## Selection of a crystal by mean nearest-neighbour distance from crystals of space group Fmm2 that contain chlorine

Calculations with PBE in GPAW are made for one candidate at a time, to find which of 10 crystals of space group Fmm2 that contain chlorine has a mean nearest-neighbour distance of 2.7892 Å within 0.0100 Å.

Values of the mean atomic mass are known for all candidates and are summarised below.

```
candidate     mean atomic mass (u)
K2Au2I3Cl3                    95.9
K2ReI3Cl3                     83.5
Cs2Au2Br3Cl3                 100.6
Na3VAs2Cl2                    42.6
Cu3AsP2Cl2                    49.8
Cs2AgAuI3Cl3                 105.8
Rb2Au2I3Cl3                  105.2
Cs2Au2I3Cl3                  114.7
Cs2SnI3Cl3                    96.8
K2WBr3Cl3                     67.6
```

Earlier results for crystals of space group Fmm2 that contain chlorine show that a higher mean atomic mass mostly goes with a larger mean nearest-neighbour distance. This is used to guide the choice.

For Rb2Au2I3Cl3, taken first, the mean nearest-neighbour distance is found to be 2.7438 Å.

As the value is too low, Cs2Au2I3Cl3 is calculated next, its mean atomic mass being higher at 114.7 u. The result is 2.7938 Å.

With this result, the search is concluded. This crystal meets the target.